### Selecting from crystals of space group R3m by effective hole mass

The aim is to find which of 9 crystals of space group R3m has an effective hole mass of 1.27 mₑ, to within 0.04 mₑ. The effective hole mass is calculated for one candidate at a time with PBE in CP2K. Before these calculations, the structures had been relaxed using PBEsol. The band gap of each candidate, known from earlier calculations, is listed below.

| candidate | band gap (eV) |
|---|---|
| Zn3CdHgS5 | 0.8 |
| AlGa4P5 | 1.6 |
| AlGa4N5 | 2.0 |
| Hf2NiPtGe2 | 0.8 |
| AlGa4As5 | 0.6 |
| RbLiTaNbO6 | 2.4 |
| MnCdTeSe | 0.6 |
| InBN2 | 0.9 |
| BaSrZr2O6 | 3.3 |

Earlier results for crystals of space group R3m show that those with a larger band gap mostly have a larger effective hole mass, which guides the choice of candidate.

Starting with Hf2NiPtGe2, the result is 0.55 mₑ. The value is below the target. The next candidate has a larger band gap: AlGa4N5, at 2.0 eV, which gives 0.44 mₑ. For AlGa4N5 the result moves away from the target, which shows that the band gap does not decide everything. As the result is too low, the search moves to a larger band gap, choosing BaSrZr2O6 (3.3 eV). This gives 1.25 mₑ. That matches the target of 1.27 mₑ, and the search stops after three runs.